Tuning the lattice parameter a of NbPtS4 (C2/m) by pressure

For NbPtS4 (C2/m), we look for the pressure that brings the lattice parameter a to 12.10 Å, allowing a tolerance of 0.01 Å. Each run is a calculation with LDA in SIESTA. It is worth stating the constraint explicitly: the only settings available for runs are 0, 0.5, 1 and 1.5 GPa.

A first run at 0 GPa yields 12.16 Å. The value so far is too high. Since pressure usually shortens the lattice parameters, the next setting should lie on the side this indicates, and so we take 0.5 GPa, which gives 12.10 Å. That lies within the tolerance of the target, so the search ends here.